A crystal with a target effective electron mass among single layers

I looked for a crystal among 8 single layers with an effective electron mass of 0.14 mₑ within 0.03 mₑ, calculating one candidate at a time with PBEsol in VASP 6.6.1. Below is the minimum direct gap of each candidate, taken from earlier calculations.

| candidate | minimum direct gap (eV) |
|---|---|
| PbBrF | 3.467 |
| Bi4Sb2S9 | 0.803 |
| Sr3SO6 | 2.648 |
| YTe2I2 | 1.164 |
| Tl2O | 0.764 |
| CrMoO6 | 1.451 |
| Zn3CdO4 | 2.216 |
| Bi2Sb2Te3Se3 | 1.071 |

Earlier results for single layers point to a rule that holds for most of them: a larger minimum direct gap goes with a larger effective electron mass. The candidates were picked on that basis.

The search begins with Sr3SO6, whose effective electron mass is 0.62 mₑ. The value is too high, so a smaller minimum direct gap is needed. CrMoO6, at 1.451 eV, gives 0.93 mₑ. Contrary to expectation from minimum direct gap, the result for CrMoO6 lies further from the target. The search continues with another candidate. Since the value is too high, the next choice is Tl2O, whose minimum direct gap is smaller at 0.764 eV. The result is 0.10 mₑ. The linear estimate from the last two results is a minimum direct gap of about 0.797 eV. The closest remaining candidate is Bi4Sb2S9, at 0.803 eV, giving 0.15 mₑ. This is the crystal in question. The search is finished after four runs.